### Search over pressure for a target band gap of HgF (I4/mmm)

At which pressure does the band gap of HgF (I4/mmm) reach 3.442 eV, within 0.020 eV? Calculations with evGW0@PBEsol in VASP answer this. All calculations start from structures relaxed with HSE06+D3. Results can be obtained at 0, 0.5, 1 and 1.5 GPa only.

The first run, at 1.5 GPa, gives 3.021 eV.
At the extreme setting of the first run, the value is too low. This leaves settings on one side only. The search moves to 0.5 GPa. It gives 3.293 eV.
The linear estimate from the last two runs is about −0.05 GPa. The next run uses the nearest available setting, 0 GPa, and gives 3.435 eV.
This lies within the tolerance. The search ends after three runs.